Which of 13 crystals of space group P3m1 has a longitudinal speed of sound of 4.422 km/s, within 0.200 km/s? The longitudinal speed of sound is calculated for one candidate at a time, with PET-OMat-S in UPET 0.3.1.

The table lists the candidates with their mean nearest-neighbour distance. The values come from earlier calculations.

| candidate | mean nearest-neighbour distance (Å) |
|---|---|
| TaNbMo | 2.783 |
| TaSi3C4 | 1.929 |
| CoNi4Cu2Pt | 2.488 |
| MgCd2HgS4 | 2.536 |
| Ni2Ru2SiGe | 2.445 |
| TiTaC | 2.155 |
| ZrTiRuN3 | 2.135 |
| Ti3Ta5C4 | 2.294 |
| Co3NiCu8Ag4 | 2.559 |
| CoCuPdSn | 2.466 |
| CoAuSn2 | 2.618 |
| ZnCd2Hg3Te6 | 2.826 |
| Mg2Hg4Te3S3 | 2.654 |

Earlier results for crystals of space group P3m1 suggest a rule. A larger mean nearest-neighbour distance mostly comes with a lower longitudinal speed of sound. Candidates were chosen with this in mind.

The first candidate is MgCd2HgS4. Its longitudinal speed of sound is 4.012 km/s.

The result is too low. The next crystal, CoCuPdSn, has a smaller mean nearest-neighbour distance of 2.466 Å. It yields 3.660 km/s.

The value for CoCuPdSn moved away from the target, against expectation. The mean nearest-neighbour distance is therefore not the whole story. The search goes on. To bring the value up I go to a smaller mean nearest-neighbour distance: Ti3Ta5C4 at 2.294 Å gives 4.551 km/s.

This crystal is the one sought. The search needed three runs in total.